The question was at which share of Y replaced by Sc YPtSb (half-Heusler) would have a mean nearest-neighbour distance of 2.78 Å, to within 0.01 Å. Calculations with PBEsol in Quantum ESPRESSO were used to answer it. Runs were possible only at the settings 0, 25, 50, 75 and 100 %, so the calculations were limited to these values.

The first run, at 50 %, gave 2.76 Å.

The value was below the target. Since one run could not show the direction, a second run was made at 0 %, which gave 2.83 Å.

A straight line through the last two runs reached the target at about 36 %. The nearest available setting was 25 %, which gave 2.78 Å.

This met the target of 2.78 Å within the tolerance, so the search was complete.